This entry tracks a search for the strain along [010] under uniaxial stress that brings the volume per atom of Cd3HgTe4 (Pm) to 35.678 Å³, within 0.040 Å³, using PBE calculations in GPAW 26.7.0. Calculations are available only at the following settings: -3, -1.5, 0, +1.5 and +3 %.

The first run, at 0 %, gives 36.110 Å³. The value so far is too high. Since stretching a crystal usually gives it more volume, the next setting to try is -1.5 %, which gives 35.911 Å³.

A straight-line estimate through the last two runs lands at about -3.3 %. Since -3 % is the nearest available setting, that was run next, giving 35.695 Å³. The run at -3 % gives 35.695 Å³, which lies within tolerance of the target, so the search stops after three runs.

Each run discussed above appears in the table below, in the order it was performed.

| strain (%) | volume per atom (Å³) |
|---|---|
| 0 | 36.110 |
| -1.5 | 35.911 |
| -3 | 35.695 |